Out of 12 crystals of space group Cmmm, we look for one with a volume per atom of 14.1 Å³, within 0.3 Å³, and compute the volume per atom one candidate at a time with AM05 in SIESTA 5.4.2. We already know the mean atomic mass of every candidate, so we list it here:

| candidate | mean atomic mass (u) |
|---|---|
| NbSeO | 62.63 |
| Ca3MgF8 | 24.71 |
| YTaO4 | 55.64 |
| AlIn3Pt2 | 126.93 |
| TiTa2Co9 | 78.35 |
| TiSnO4 | 38.43 |
| MnPbO4 | 54.36 |
| VSi | 39.51 |
| ZrSiO4 | 30.55 |
| SiGeO4 | 27.45 |
| SrCaPd4P4 | 67.73 |
| Zr2InCoAu | 110.63 |

Earlier results for crystals of space group Cmmm show that those with a higher mean atomic mass mostly have a larger volume per atom. We use that to pick which candidate to try.

We start with YTaO4, and its volume per atom comes out at 13.2 Å³. That lands too low. We choose SrCaPd4P4, which has a higher mean atomic mass of 67.73 u, and get 16.8 Å³. We take a linear estimate through the last two results: a mean atomic mass of about 58.66 u. The best match left is NbSeO, at 62.63 u, which gives 16.4 Å³. The target is 14.1 Å³, and the results plus the guiding rule place the wanted mean atomic mass somewhere between 55.64 u and 62.63 u. When we check the candidates we have not run yet, none of them has a mean atomic mass in that band. The search therefore ends here, with YTaO4 closest at 13.2 Å³.